Among 10 crystals of space group R3m, the task is to find one with an effective electron mass of 0.292 mₑ, within 0.010 mₑ. Candidates were run with PBEsol in FLEUR, one by one. Previous calculations already provide the minimum direct gap for all candidates. They are collected in the table.

```json
[
  {"candidate": "ZrGe2SnO6", "minimum direct gap (eV)": 2.752},
  {"candidate": "SrPbNF", "minimum direct gap (eV)": 1.508},
  {"candidate": "Zn4CdS5", "minimum direct gap (eV)": 1.548},
  {"candidate": "InAlN2", "minimum direct gap (eV)": 0.825},
  {"candidate": "KLaBrN", "minimum direct gap (eV)": 2.487},
  {"candidate": "Cd2SeS", "minimum direct gap (eV)": 0.610},
  {"candidate": "AlGaSbAs", "minimum direct gap (eV)": 0.380},
  {"candidate": "AlGaO3", "minimum direct gap (eV)": 2.960},
  {"candidate": "ScInO3", "minimum direct gap (eV)": 2.238},
  {"candidate": "Cu2IBr", "minimum direct gap (eV)": 0.531}
]
```

Among crystals of space group R3m, a larger minimum direct gap has mostly gone with a larger effective electron mass in earlier results, and the search uses this.

The search begins with InAlN2, which gives 0.129 mₑ.

Since the value is too low, the next candidate should have a larger minimum direct gap. That is Zn4CdS5, at 1.548 eV, and it yields 0.161 mₑ.

That is too low, so a crystal with a larger minimum direct gap comes next: ScInO3, with a minimum direct gap of 2.238 eV. It gives 0.292 mₑ.

The search is finished: this is the crystal that was sought, found after three runs.